There are 8 crystals of space group Pm-3n to choose from. We want one with a Young's modulus of 209.78 GPa, give or take 2.00 GPa. Each candidate is calculated in turn with r2SCAN in VASP. For each candidate, the volume per atom comes from earlier calculations. They are listed here.

| candidate | volume per atom (Å³) |
|---|---|
| Fe3As | 12.4 |
| Nb3Si | 16.8 |
| PtW3 | 15.8 |
| Nb3Pt | 17.3 |
| MgO | 14.4 |
| Nb3Sb | 18.4 |
| Ta3Sb | 18.4 |
| Ta3Au | 17.7 |

Earlier results for crystals of space group Pm-3n show a pattern. Those with a larger volume per atom mostly have a higher Young's modulus. This guides the choice of the next candidate.

1. MgO comes first. It gives 98.84 GPa.
2. Too low. Nb3Sb has a larger volume per atom, namely 18.4 Å³, so it comes next. It gives 224.89 GPa.
3. A linear estimate puts the ideal volume per atom at about 17.9 Å³. Among those left, Ta3Au is nearest with 17.7 Å³. It gives 210.41 GPa.

This is the crystal the search was looking for.